# Matching a required minimum direct gap within a set of crystals of two elements

Calculations with r2SCAN in the unnamed code are used to find, among 9 crystals of two elements, one whose minimum direct gap equals 0.48 eV within 0.10 eV. One candidate is calculated at a time. The geometries used here were obtained from an earlier relaxation with PBE.

The candidates and their known mean atomic mass are as follows.

```
candidate	structure	mean atomic mass (u)
FeTe2	Pnnm	103.68
Al2O3	Pbcn	20.39
Sn3N4	P6_3/m	58.88
SnO2	P4_2/nmc	50.24
CeO2	rutile	57.37
Ta2O5	Pmmn	63.13
Zn3As2	P4_2/nmc	69.20
CsBi	P2_1/c	170.94
TiO2	rutile	26.62
```

The choice of candidate is guided by earlier results for crystals of two elements: where the mean atomic mass is higher, the minimum direct gap is mostly smaller.

For Ta2O5, the first crystal calculated, the minimum direct gap is 3.52 eV.

As the result exceeds the target, the next candidate should have a higher mean atomic mass. FeTe2, with 103.68 u, yields 0.85 eV.

To bring the result down, a crystal with a higher mean atomic mass is chosen, namely CsBi at 170.94 u, and it yields 0.49 eV.

The result is close enough to 0.48 eV, so this is the crystal that was looked for. The search took three runs.